For ZnCd2F6 (Immm), the pressure is varied until the density comes within 0.030 g/cm³ of 6.279 g/cm³. All runs use rev-vdW-DF2 in VASP. No setting other than 0, 3, 6 and 12 GPa is open for a run.

First run: 5.974 g/cm³ at 0 GPa.

The last result was too low. The choice of the next setting follows from the fact that pressure raises the density. That setting is 6 GPa. It yields 6.276 g/cm³. That is within the allowed distance from 6.279 g/cm³. The search is complete.